The aim is to find the thickness of a film with (0001) faces at which the minimum direct gap of Na3P (P6_3/mmc) reaches 0.913 eV, to within 0.001 eV. Calculations with r2SCAN in VASP 6.6.1 are used for this. The crystal structures had been relaxed beforehand with PBEsol. The available settings are limited to 4.4, 8.8, 13.2 and 17.5 Å.

The first run, at 13.2 Å, gives 0.915 eV.

This lies above the target, and one point gives no direction. A second run at 8.8 Å returns 0.912 eV.

That meets the target of 0.913 eV within the tolerance, and the search stops after two runs.